This memo tracks a search through 10 crystals of space group C2/c for a band gap on the k-point mesh of 1.54 eV, within 0.06 eV. Each candidate is run separately with PBE+U in VASP 6.6.1. Zero stands for any gap under 0.1 eV.

Earlier calculations give the following formation energy for each candidate.

| candidate | formation energy (eV/atom) |
|---|---|
| NaNi2AgF7 | -2.22 |
| KFe2F5 | -2.67 |
| GdPd4As6 | -0.48 |
| NiAg4O3 | -0.39 |
| Sr3NiBiO6 | -2.24 |
| LiMnAgO2 | -1.41 |
| CrOsO5 | -1.58 |
| CrNiBi2O6 | -1.67 |
| Ca3ScMnO6 | -3.14 |
| RbNi2F6 | -2.37 |

Earlier work on crystals of space group C2/c gives a useful rule of thumb: higher formation energy, mostly smaller band gap on the k-point mesh. That is what steers the next pick.

Our first run is on CrNiBi2O6, which gives 0.34 eV.

We fell short, so the next pick has a lower formation energy. That is KFe2F5, with -2.67 eV/atom, giving 2.99 eV.

A straight line through the last two results puts the target at a formation energy of about -2.12 eV/atom. Of the crystals left, NaNi2AgF7 comes nearest, at -2.22 eV/atom, and it gives 0.49 eV.

A linear estimate from the last two points lands at about -2.41 eV/atom for formation energy. The closest remaining candidate is RbNi2F6 (-2.37 eV/atom), which gives 1.55 eV.

So this is the one, and the search ends here.